Biaxial strain in the (001) plane and the strain normal to the plane of AlRu (CsCl type)

At which biaxial strain in the (001) plane does the strain normal to the plane of AlRu (CsCl type) reach 1.204 %, within 0.200 %? We answer this with PBE calculations in CP2K. Settings available for runs: -2.4, -1.2, +1.2 and +2.4 %. Intermediate values are not covered.

The first run, at +1.2 %, gives −1.050 %. The current result is too low, and a crystal that is stretched in a plane usually gets thinner across it. The search therefore moves to −1.2 % and obtains 1.109 %. That is close enough to the target of 1.204 %, and no further runs are needed.